We look for a crystal among 10 barium-doped crystals whose maximum gap near the Fermi level is 3.28 eV, to within 0.06 eV. Each candidate is calculated in turn, using PBEsol in VASP.

The change in volume per atom of each candidate is known from earlier calculations. The values are listed below.

```
candidate   crystal structure                                                               defect  change in volume (%)
CsKH2                    R-3m                                           Ba-doped, cell of 28 atoms                 −1.50
MgO2                     Pa-3                                           Ba-doped, cell of 48 atoms                  4.73
KZnF3        cubic perovskite                                           Ba-doped, cell of 40 atoms                  3.16
Sr3Sc2O6               I4/mmm                                           Ba-doped, cell of 33 atoms                  1.64
CsCdF3       cubic perovskite                                           Ba-doped, cell of 40 atoms                  0.86
RbYS2                    R-3m                                           Ba-doped, cell of 28 atoms                 −1.63
CaHF             half-Heusler                                           Ba-doped, cell of 24 atoms                  6.30
Y2TaNbO8                   C2                                           Ba-doped, cell of 24 atoms                  5.88
Rb2Ca2SbAs               P4mm  Ba-doped, +1.5% biaxial strain in the (001) plane, cell of 24 atoms                 −0.02
NaLiNb2O6                  R3                                           Ba-doped, cell of 40 atoms                  4.71
```

Within barium-doped crystals, the changes in volume per atom and maximum gaps near the Fermi level from earlier results mostly rise together. A larger change in volume per atom thus points to a larger maximum gap near the Fermi level. This guides which candidate is tried next. First, Ba-doped NaLiNb2O6 is calculated. The result is 2.47 eV. The result falls short of the target. So we choose Ba-doped CaHF, whose change in volume per atom is larger at 6.30 %. Its result is 3.99 eV. The target is estimated at a change in volume per atom of about 5.56 % by a straight line through the last two points, and Ba-doped Y2TaNbO8, with 5.88 %, is the closest remaining choice. It gives 3.62 eV. Too high, so we move to a smaller change in volume per atom. The candidate is Ba-doped MgO2, at 4.73 %. The calculation yields 3.28 eV. The tolerance is met by this crystal. The search took four runs in total.